This search aims to find the pressure at which InB7N8 (Amm2) attains a density of 3.420 g/cm³, to within 0.010 g/cm³, using rev-vdW-DF2 calculations in VASP 6.6.1. Because the runs could be performed only at 0, 1, 2 and 4 GPa, the search for the wanted value is restricted to these settings.

The first run, at 0 GPa, gives 3.143 g/cm³. The value so far was too low. Because pressure raises the density, the next run used 1 GPa, which gave 3.229 g/cm³. A straight line through the last two runs reaches the target at about 3.2 GPa. The nearest available setting is 4 GPa, which gives 3.422 g/cm³. This lies within the tolerance, so the search ends here.